### Ti2Ga (P6_3/mmc): finding the pressure that gives a wanted volume per atom

This entry tracks a search for the pressure that brings the volume per atom of Ti2Ga (P6_3/mmc) to 14.775 Å³, within 0.040 Å³, using LDA calculations in the unnamed code. Calculations are available only at the following settings: 0, 2.5, 5 and 7.5 GPa.

The first run, at 0 GPa, gives 15.040 Å³.

The value so far is too high. Since pressure lowers the volume per atom, the next setting to try is 2.5 GPa, which gives 14.787 Å³.

This is within the tolerance of the target, so the search stops here after two runs.